To find the biaxial strain in the (100) plane that gives SiGe (Pmma) a density of 3.84 g/cm³ (within 0.01 g/cm³), I ran UPET 0.3.1 with PET-MAD-S 1.6 at several settings. Keep in mind that the settings are limited to -1.2, 0, +1.2 and +2.4 %.

First I tried 0 %. The result was 3.91 g/cm³.

We are too high at this point. It is known that stretching a crystal usually lowers its density. That points to +1.2 %, which gives 3.84 g/cm³. This lies within the tolerance of the target. The search took two runs.